Finding a match for a given minimum direct gap in crystals of space group Pm

Which of these 13 crystals of space group Pm has a minimum direct gap of 4.523 eV, within 0.200 eV? We calculate the minimum direct gap one candidate at a time, using mBJ in VASP. Geometry relaxation was done with a different method, r2SCAN, before these calculations.

Candidates and their known mean atomic mass:

```
candidate	mean atomic mass (u)
Si2Ge3SnN8	36
Si3Ge3N8	30
Sc4AlIn3N8	41
In2AsP	84
Ge6Sn2TeSe7	85
LaLuY2O6	59
ScAl3N4	23
Zn5HgSe6	83
ScGa3N4	39
Si3GeSn2N8	36
AlInAsP	62
AlGa4In3N8	48
Zn3CdTe2Se2	90
```

Guide for the choice: among crystals of space group Pm, a higher mean atomic mass has mostly come with a smaller minimum direct gap in earlier results. We start with Si2Ge3SnN8. Result: 3.547 eV. The value falls short. A crystal with a lower mean atomic mass should help. ScAl3N4, at 23 u, gives 4.873 eV. A linear estimate puts the target at about 26 u in mean atomic mass. The nearest candidate left is Si3Ge3N8, with 30 u. Result: 4.516 eV. This crystal fits the target 4.523 eV. The search ends here, after three runs.